Selecting among crystals of two elements by minimum direct gap

The aim was to identify which of 11 crystals of two elements had a minimum direct gap of 3.4 eV within 0.1 eV. Candidates were calculated one after the other with G0W0@PBEsol in VASP 6.6.1. The calculations were carried out on structures relaxed with r2SCAN+D3(BJ). The mean atomic mass, already known for every candidate, is listed in the following table.

| candidate | mean atomic mass (u) |
|---|---|
| RuO4 (C2/c) | 33.01 |
| BiI (C2/m) | 167.94 |
| BrF3 (Cmc2_1) | 34.22 |
| HfS2 (CdI2 type) | 80.87 |
| GaSe (P-6m2) | 74.35 |
| HfSe2 (CdI2 type) | 112.14 |
| AuCl3 (P2_1/c) | 75.83 |
| BiBr (C2/m) | 144.44 |
| GaSe (R3m) | 74.35 |
| SnSe2 (Ibam) | 92.22 |
| SiSe2 (Ibam) | 62.01 |

Previous results on crystals of two elements showed the mean atomic mass and the minimum direct gap mostly moving in opposite directions, those with a higher mean atomic mass having a smaller minimum direct gap. This guided the search.

The search started with RuO4 and obtained 4.8 eV.

To lower the result, we selected AuCl3, whose mean atomic mass of 75.83 u was higher, and obtained 2.9 eV.

A linear estimate based on the last two results gave a mean atomic mass of about 64.56 u. The candidate SiSe2, with 62.01 u, was closest and resulted in 3.4 eV.

The result met the target of 3.4 eV within the tolerance, and this crystal was taken as the one sought.